Tuning the band gap of AlInAsP (Pmm2) by biaxial strain in the (001) plane

This section asks which biaxial strain in the (001) plane gives AlInAsP (Pmm2) a band gap of 0.786 eV, within 0.020 eV, and answers it with PBE calculations in ABINIT 10.8.3. Before these calculations, the structures were relaxed with PBEsol. Calculations can be done at -4.5, -3, -1.5 and 0 % and at no other setting.

The first value, obtained at 0 %, is 1.101 eV. A value that is too high at the outermost setting leaves a single direction open. The search therefore continues with -3 % and obtains 0.929 eV.

A straight line through the two latest results crosses the target near -5.5 %. The closest available setting is -4.5 %, and it yields 0.780 eV. The result lies close enough to 0.786 eV, so the search stops after three runs.

The runs discussed so far appear in the table below, in chronological order.

```
strain (%)	band gap (eV)
0	1.101
-3	0.929
-4.5	0.780
```